### Screening crystals of space group P-3m1 by volume per atom

Among 8 crystals of space group P-3m1, we seek one whose volume per atom is 15.725 Å³ within 0.700 Å³, calculating candidates one by one with optB88-vdW in CP2K. For each candidate, the mean atomic mass is available beforehand, as shown below.

| candidate | mean atomic mass (u) |
|---|---|
| SrCa2As2 | 63.52 |
| ZrV2N3 | 39.19 |
| SbSe | 100.37 |
| ZrNb2N3 | 53.18 |
| CaCd2As2 | 82.95 |
| Al3Ru2 | 56.62 |
| ZrTa2N3 | 82.52 |
| Ta4MoS8 | 82.79 |

The choice is guided by earlier results for crystals of space group P-3m1, in which the volume per atom is mostly larger where the mean atomic mass is higher.

Starting with ZrV2N3, one obtains a volume per atom of 9.927 Å³.

This is too low, so a crystal with a higher mean atomic mass is taken next: ZrNb2N3, whose mean atomic mass is 53.18 u. It gives 11.239 Å³.

The value lies below the target, and SrCa2As2, whose mean atomic mass of 63.52 u is higher, is tried next. The result is 30.504 Å³.

A linear estimate places the target at a mean atomic mass of about 55.59 u, and the remaining candidate nearest to it is Al3Ru2, whose mean atomic mass is 56.62 u. Its result is 15.639 Å³.

Al3Ru2 meets the target with 15.639 Å³, after four runs.